The in-plane stress of Mg7V (I4/mmm) as a function of biaxial strain in the (110) plane: locating a target value

At which biaxial strain in the (110) plane does Mg7V (I4/mmm) reach an in-plane stress of 0.72 GPa, within 0.08 GPa? We determine this by PBE calculations with VASP. No settings other than -2.4, -1.2, +1.2 and +2.4 % can be used for a run.

We start at +2.4 % and obtain 0.89 GPa. Known from physics: more stretching needs more tensile stress. With the current value too high, the search moves to -1.2 % and obtains -0.51 GPa.

At -1.2 % and +2.4 % we are on opposite sides of the target, so +1.2 %, which lies between them, comes next. It yields 0.50 GPa. Since +1.2 % and +2.4 % are adjacent settings and their results lie on opposite sides of the target of 0.72 GPa, the search cannot go further. Neither is close enough. Of the two, +2.4 % comes nearer, giving 0.89 GPa. Drawing a straight line between the two results, the target would lie at about +1.9 %.